For AlGa3PN3 (Cm), the aim is a lattice parameter a of 12.398 Å, within 0.010 Å, and the quantity to be varied is the share of Ga replaced by Zn. The calculations were carried out at the r2SCAN+D4 level in the unnamed plane-wave code. Calculations are, however, available only at 0, 5.56, 8.33 and 16.67 %, so the answer must be drawn from these settings alone.

At 16.67 %, the calculation yields 12.486 Å. At the extreme setting tried first, the value came out too high. This leaves only the settings on one side of it, and of these 5.56 % is the next to be tried, yielding 12.368 Å. Taking the last two results to lie on a straight line gives an estimate of about 8.4 %, and the run is made at the nearest available setting, 8.33 %. It gives 12.404 Å. This falls within the tolerance, and the search concludes after three runs.